Searching crystals that contain caesium for a target band gap

Which of 8 crystals that contain caesium has a band gap of 0.44 eV, within 0.05 eV? The band gap is calculated for one candidate at a time with RPBE in VASP. The crystal structures had been relaxed with r2SCAN before these calculations.

The table lists the known mean atomic mass of every candidate.

| candidate | mean atomic mass (u) |
|---|---|
| Cs3KNa4Se4 (P-43m) | 70.5 |
| CsRbSnI5F (Imm2) | 110.1 |
| CsKNa2Se2 (P-4m2) | 62.7 |
| CsNaSe (half-Heusler) | 78.3 |
| CsRbSnI5Br (Imm2) | 116.8 |
| CsK3Na4Se4 (P-43m) | 54.8 |
| CsRbSnI5Cl (Imm2) | 111.9 |
| CsCa4AsO3 (P-6m2) | 46.2 |

Earlier results for crystals that contain caesium show that those with a higher mean atomic mass mostly have a smaller band gap. This guides the choice.

1. For CsNaSe, the first candidate, the calculated band gap is 1.76 eV.
2. To bring the value down, the next choice has a higher mean atomic mass: CsRbSnI5Br, with 116.8 u, giving 0.36 eV.
3. A linear estimate from the last two results places the target near a mean atomic mass of 114.6 u. The closest candidate left is CsRbSnI5Cl, at 111.9 u, which yields 0.47 eV.

This crystal is the one that was looked for, so the search ends after three runs.